I ask at which pressure the maximum zone-centre phonon frequency without LO shift of ZnAlGaS4 (I-4) reaches 462.89 cm⁻¹, within 0.90 cm⁻¹, and answer it with PBEsol calculations in VASP. I can only run calculations at the following settings: 0, 0.5, 1 and 2 GPa.

A first calculation at 0 GPa yields 445.97 cm⁻¹.

I began at an extreme setting, and the value came out too low. That leaves the settings on a single side, and of these I take 0.5 GPa next. The result is 450.46 cm⁻¹.

A linear estimate from the last two runs puts the target near 1.88 GPa. I run at 2 GPa, the closest available setting, and get 463.12 cm⁻¹.

This run settles the question. The setting 2 GPa gives 463.12 cm⁻¹.